### Tuning the density of states near the Fermi level of Li3Fe3PdO8 (R-3m) by biaxial strain in the (0001) plane

Calculations with LDA, run in SIESTA, were set up to find the biaxial strain in the (0001) plane at which the density of states near the Fermi level of Li3Fe3PdO8 (R-3m) reached 0.65 states/eV per atom, give or take 0.01 states/eV per atom. The calculations started from structures that had already been relaxed with r2SCAN. Only a fixed set of settings was available for the simulations: -1.6, -0.8, 0, +0.8 and +1.6 %.

The initial run was made at -1.6 % and gave 0.71 states/eV per atom.

Since the first run, at one end of the settings, had landed too high, the remaining candidates all lay on one side of it. The calculation at -0.8 % followed and returned 0.68 states/eV per atom.

Drawing a straight line through the two latest results suggested about 0.00 %. The nearest setting, 0 %, gave 0.65 states/eV per atom.

This result fell within the tolerance, so no further runs were needed. In all, the search took three runs.